## Worked example: a target work function among films with (100) faces

Problem: 8 films with (100) faces are candidates for a work function of 4.51 eV, within 0.04 eV. We calculate them one by one with PBE in GPAW 26.7.0. From earlier calculations, the candidates have the following values of mean nearest-neighbour distance.

\begin{tabular}{lrrr}
\hline
candidate & crystal structure & film & mean nearest-neighbour distance (Å) \\
\hline
TiNbSi2(100) & Immm & 3.6 Å & 2.5448 \\
ZrGe(100) & Pnma & 14.2 Å & 2.6917 \\
TaVP2(100) & Imm2 & 4.9 Å & 2.3815 \\
CoPtGe2(100) & Pmn2\_1 & 5.4 Å & 2.3810 \\
Zr2HfTiSi4(100) & – & 8 Å, Hf at the surface & 2.5284 \\
Pd2SiGe(100) & Pmn2\_1 & 5.2 Å & 2.4379 \\
WO2(100) & rutile & 7.5 Å & 1.9484 \\
Ga2GeSn(100) & – & 11 Å, Ge at the surface & 2.7719 \\
\hline
\end{tabular}

For films with (100) faces, earlier results show that those with a larger mean nearest-neighbour distance mostly have a smaller work function, so the choice follows mean nearest-neighbour distance. Candidate 1 is ZrGe(100), which gives 2.78 eV. Since the value is too low, TaVP2(100) follows, its mean nearest-neighbour distance being smaller at 2.3815 Å. It yields 4.64 eV. The result is above the target, so we move to a larger mean nearest-neighbour distance and take Zr2HfTiSi4(100), at 2.5284 Å. Result: 3.54 eV. Too low, so the next pick has a smaller mean nearest-neighbour distance: Pd2SiGe(100), 2.4379 Å, giving 4.53 eV. This is the crystal sought, found after four runs.